Which of 13 crystals of space group R3 has a minimum direct gap of 2.5 eV, within 0.2 eV? The minimum direct gap is calculated with r2SCAN+rVV10 in VASP, one candidate at a time. We start from known values. The formation energy of each candidate has been calculated before, and the table shows the results.

```
candidate   formation energy (eV/atom)
Mg2SiGeO6                      -2.7568
Na2TaNbO6                      -2.8343
Ge3SnO6                        -1.5981
NbSn2BiO6                      -1.8532
Mg2SiSnO6                      -2.7300
SnPb3O6                        -1.4167
Mg2ZrSiO6                      -3.2305
Al5BN6                         -1.5457
Mn2P2Se3S3                     -0.6201
In5BN6                         -0.1688
PtIClO8                         0.0537
Ru4Si3Ge                       -0.5625
Mg2TiSiO6                      -3.1710
```

We can be guided by a trend seen before in crystals of space group R3: those with a higher formation energy mostly have a smaller minimum direct gap. For the first candidate, Ge3SnO6, we obtain a minimum direct gap of 3.6 eV. Since the value is too high, we look for a higher formation energy. Mn2P2Se3S3, at -0.6201 eV/atom, gives 1.7 eV. The linear estimate from the last two results is a formation energy of about -1.0319 eV/atom. We take SnPb3O6, whose formation energy of -1.4167 eV/atom is nearest, and obtain 2.5 eV. That matches the target of 2.5 eV, and the search is complete.